## Screening films that contain phosphorus by electron affinity

Target: an electron affinity of 4.37 eV, within 0.09 eV. Candidates: 12 films that contain phosphorus. Each is calculated in turn with PBEsol, using CP2K. The geometries come from a prior relaxation with r2SCAN. Known band gaps of the candidates, from earlier calculations:

```
candidate	crystal structure	film	band gap (eV)
In3P2N(11-20)	P3m1	3.9 Å	1.618
Al2In3As3P2(010)	Cm	4.1 Å	1.816
Li4PH(001)	I4_1/a	15.1 Å	1.291
HgP4(010)	P2_1/c	10.4 Å	0.429
BiPO4(001)	Cmcm	10.8 Å	3.941
Al2PN(11-20)	R3m	8.7 Å	0.678
Ga3In2As4P(11-20)	R3m	8.2 Å	1.031
CaZn2P2(11-20)	P-3m1	6.0 Å	0.769
Al3SbPN(010)	Cm	5.4 Å	0.354
Ga5As3P2(100)	Imm2	7.9 Å	1.052
Sr3P4(010)	Fdd2	12.9 Å	0.909
AlGa2InP4(010)	Cm	9.8 Å	1.541
```

Since earlier results for films that contain phosphorus mostly pair a larger band gap with a smaller electron affinity, the search is guided by the band gap.

Al2In3As3P2(010) is calculated first and gives 3.62 eV. To raise the result, the next crystal has a smaller band gap: Ga3In2As4P(11-20), 1.031 eV, giving 3.95 eV. Too low, so next a crystal with a smaller band gap: HgP4(010), at 0.429 eV. It gives 4.61 eV. By a straight line through the last two points, the target lies near a band gap of 0.648 eV. Al2PN(11-20), with 0.678 eV, comes closest and gives 4.43 eV. This matches the target of 4.37 eV, so this crystal is the one sought. The search ends after four runs.